# Identification of a crystal with a prescribed effective electron mass among crystals of four elements

The task is to identify which of 11 crystals of four elements has an effective electron mass of 0.14 mₑ within 0.02 mₑ. Candidates are calculated one after another with PBE, using the unnamed plane-wave code.

Earlier calculations provide the band gap of every candidate, as summarised in the table below.

\begin{tabular}{lrr}
\hline
candidate & structure & band gap (eV) \\
\hline
SnPb2Te2Se & P-3m1 & 0.4 \\
LaGaIn2O6 & R3 & 1.8 \\
SrCaZr2O6 & Cmmm & 3.3 \\
ZnBe3Se3S & R3m & 2.6 \\
SrCaSn2O6 & P4/mmm & 1.2 \\
ScAl3In2N6 & Cm & 1.7 \\
Ga2SiGeO7 & Cm & 2.5 \\
ZnHgSiS4 & I-4 & 1.7 \\
ZrSnPb2O6 & I4mm & 2.4 \\
Na3SbSe3S & R3m & 1.1 \\
Ba2SrSn3O9 & Cmmm & 0.7 \\
\hline
\end{tabular}

Candidates were chosen with reference to earlier results for crystals of four elements, which show that a larger band gap mostly goes with a larger effective electron mass.

The calculation for ZnBe3Se3S, chosen as the first candidate, gives 0.42 mₑ.

Since the value is too high, the search moves to a smaller band gap. For Na3SbSe3S, with 1.1 eV, 0.63 mₑ is obtained.

The result for Na3SbSe3S departs from the target despite the rule of thumb. Since the band gap is evidently not all that matters, the search is continued with the remaining candidates. A crystal with a smaller band gap is required because the result lies above the target. SnPb2Te2Se, with a band gap of 0.4 eV, is calculated next and gives 0.13 mₑ.

As this value lies within the tolerance of the target, the search among the crystals was concluded with this candidate.